Finding the biaxial strain in the (001) plane that gives CdO (rock salt) a desired volume per atom

The question here is at which biaxial strain in the (001) plane the volume per atom of CdO (rock salt) reaches 13.046 Å³, within 0.020 Å³. Calculations with PBEsol in VASP 6.6.1 are used to answer it. Calculations are available only at the following settings: -1.6, -0.8, 0, +0.8 and +1.6 %.

At -0.8 %, the first run gives 12.939 Å³.

With the result too low, we can rely on a simple physical fact: stretching a crystal usually gives it more volume. The setting that this suggests next is 0 %, and it gives 13.038 Å³. This is close enough to 13.046 Å³ to end the search, which took two runs in total.